This part of the report searches 13 crystals of space group R-3m for one with a transverse speed of sound of 2.436 km/s, within 0.050 km/s, and the transverse speed of sound of each candidate is calculated in turn with MACE-MPA-0 in MACE. From earlier calculations, the mean nearest-neighbour distance is available for every candidate, as shown in the following table.

```
candidate   mean nearest-neighbour distance (Å)
KDyTe2                                    3.221
YAlN2                                     2.209
ErNbO2                                    2.303
Mg2ZnCdO4                                 2.173
PbSb2O6                                   2.066
Ni3RuSi8                                  2.361
LaCuPO                                    2.367
CuRu                                      2.643
LuSiO                                     2.246
Mg3ZnSn2O8                                2.026
Mg2ZnCdSe4                                2.748
Mg4SnO5                                   2.169
SrGe2PbO6                                 2.098
```

Previous results for crystals of space group R-3m reveal a tendency for a larger mean nearest-neighbour distance to accompany a lower transverse speed of sound, and the candidates were chosen with this in mind. The first candidate is LuSiO, whose transverse speed of sound comes out as 3.260 km/s. The result is too high, which points to a larger mean nearest-neighbour distance. The next candidate is therefore CuRu, with a mean nearest-neighbour distance of 2.643 Å, and it gives 2.744 km/s. According to a straight line through the last two results, a mean nearest-neighbour distance of about 2.880 Å should meet the target. The closest of the remaining crystals is Mg2ZnCdSe4, with 2.748 Å, which gives 2.271 km/s. Over three runs, no crystal with the desired properties turned up. According to the guiding rule and the values computed along the way, the mean nearest-neighbour distance of the wanted crystal ought to lie between 2.643 Å and 2.748 Å, but none of the remaining candidates does. The nearest value we reached was Mg2ZnCdSe4's, at 2.271 km/s.